The goal is to find, among 8 crystals of three elements, a crystal whose band gap is 2.823 eV to within 0.200 eV. The band gap was computed with GLLB-SC in GPAW, candidate by candidate. Structural relaxation was done separately, with r2SCAN, before any of these values were calculated. Known mean atomic mass for all candidates:

```
candidate  structure  mean atomic mass (u)
Cd2TeS         P-4m2                  96.1
Mg3CdF8         P2/m                  28.1
Ge2SiN4           Cc                  32.8
HfTi3O8           Pm                  37.5
AlIn3P4        P-43m                  61.9
TiSnO4          Cmmm                  38.4
Pb8Se5S3        Pmm2                 134.3
HgPbSe2         P3m1                 141.4
```

The earlier results for crystals of three elements point to a trend: a higher mean atomic mass mostly goes along with a smaller band gap. That's what guides the choice here. The first candidate is HfTi3O8, and its band gap comes out at 5.224 eV. Too high. Moving to a higher mean atomic mass, the next candidate is AlIn3P4 (61.9 u), which gives 2.289 eV. Too low means going to a lower mean atomic mass. For TiSnO4 (mean atomic mass 38.4 u) the result is 3.843 eV. After three runs, I have to report that the search came up empty. The results and the search rule both point to a mean atomic mass somewhere between 38.4 u and 61.9 u, and there's no untried candidate in that interval. AlIn3P4's value of 2.289 eV was the nearest we got.